Calculations with r2SCAN in VASP 6.6.1 are used to find the biaxial strain in the (001) plane that brings the band gap of Si5Sn (P2_1/m) to 0.27 eV within 0.01 eV. Only the following settings can be evaluated: -1, 0, +1 and +2 %.

The first run, at 0 %, gives 0.41 eV. The result lies above the target. To establish the direction, a second run is carried out at +2 %, which yields 0.52 eV. The last step went in the wrong direction, so the next run is made at -1 %, on the other side. It gives 0.28 eV. This meets the tolerance, and the search is complete after three runs.